Calculations with PBEsol in VASP were used to locate the share of O replaced by S at which the lattice parameter a of LiNbO2 (P6_3/mmc) came to 3.3410 Å, within 0.0200 Å. Only the settings 0, 12.5, 50, 87.5 and 100 % were available for the calculations.

A first calculation was performed at 50 % and yielded 3.0989 Å. The value so far was too low, so a second calculation was performed at 87.5 % to determine the direction. This gave 3.2622 Å.

Since the last change was in the correct direction but too small, we continued to 100 % and obtained 3.3285 Å. With this value within the tolerance, the search ended.